Which of these 11 crystals that contain lead has a bulk modulus of 105 GPa, within 5 GPa? We calculate the bulk modulus one candidate at a time with r2SCAN in the unnamed plane-wave code.

For each candidate, the volume per atom is known from calculations done before. The values are:

| candidate | structure | volume per atom (Å³) |
|---|---|---|
| ZrTiPb2O6 | P4/mmm | 13.3 |
| CaSn2PbO6 | P4/mmm | 13.2 |
| LaScPb | I4/mmm | 30.4 |
| Cd3PbTe4 | Pm-3m | 29.8 |
| TaAlPb2O6 | Fm-3m | 12.1 |
| RhPb | NiAs type | 20.6 |
| WPb2 | P6_422 | 22.1 |
| ZrHfPb4 | P-1 | 25.2 |
| Sr2ZrPbO6 | Fm-3m | 14.6 |
| CaHf2PbO6 | P4/mmm | 13.9 |
| ZrTiPb2O6 | P4mm | 13.7 |

For crystals that contain lead, past results suggest that a lower bulk modulus usually comes with a larger volume per atom. We pick candidates with that in mind. The search opens with RhPb. Its bulk modulus is 124 GPa. That is too high, so we moved to a crystal with a larger volume per atom: ZrHfPb4, at 25.2 Å³. It gives 79 GPa. Drawing a straight line through the two latest results, the target should sit at a volume per atom of roughly 22.5 Å³. Among those left, WPb2 is nearest at 22.1 Å³. Its result is 104 GPa. This crystal meets the target of 105 GPa, which completes the search.